Sought: a crystal among 9 sheets that contain tin with a minimum direct gap of 2.005 eV, to within 0.060 eV. Calculations use LDA in SIESTA, one candidate after another. Earlier calculations supply the mean nearest-neighbour distance for all candidates, which are listed here.

| candidate | form | mean nearest-neighbour distance (Å) |
|---|---|---|
| ZrSn2S6 | 2 layers | 2.5575 |
| SnO | 2 layers | 2.2303 |
| Sn3PbO4 | single layer | 2.2077 |
| Sn2SeS | 4 layers | 2.6685 |
| PtSnSe4 | single layer | 2.5543 |
| SnSe2 | 2 layers | 2.7243 |
| GeSnBi4Te8 | single layer | 3.0284 |
| GeSn2Se3S3 | single layer | 2.5489 |
| SnSeS | 4 layers | 2.6367 |

Among sheets that contain tin, a larger mean nearest-neighbour distance mostly goes with a smaller minimum direct gap, according to earlier results. The choice of candidate follows this. First up is SnSe2, with a result of 0.882 eV. That lies below the target. Choosing a smaller mean nearest-neighbour distance leads to SnO, at 2.2303 Å, which gives 2.023 eV. This crystal is the one that was looked for, so the search ends here.